We search for the strain along [001] under uniaxial stress that sets the volume per atom of Ta2NbN3 (Imm2) to 11.09 Å³ within 0.01 Å³. Each run uses PET-OMat-S in UPET 0.3.1. Calculations are available only at 0, +1.2, +2.4 and +3.6 %.

The first run, at 0 %, gives 11.01 Å³. The current result is too low. It is known that stretching a crystal usually gives it more volume. This points to +2.4 %, which yields 11.17 Å³. A linear estimate from the last two runs points to about +1.2 %. We run the closest available setting, +1.2 %. This yields 11.09 Å³. It matches 11.09 Å³ within the tolerance. The search ends after three runs.